**Search over biaxial strain in the (110) plane for the wanted minimum direct gap of MgZnTl2H6 (Fm-3m)**

For MgZnTl2H6 (Fm-3m), we are looking for the biaxial strain in the (110) plane that gives a minimum direct gap of 0.586 eV within 0.006 eV. Each run is an LDA calculation in Quantum ESPRESSO. All geometries come from an earlier relaxation with PBEsol. For now, the set of settings we can run is limited to 0, +0.8, +1.6 and +2.4 %.

The first run, at 0 %, gives 0.662 eV.

A value that is too high from the very end of the range narrows things down to one side. Our next run therefore used +1.6 %, and it returned 0.584 eV.

With that inside the tolerance, we can stop. The search used two runs altogether.

By interpolation between the runs, exactly 0.586 eV lies at about +1.559 %.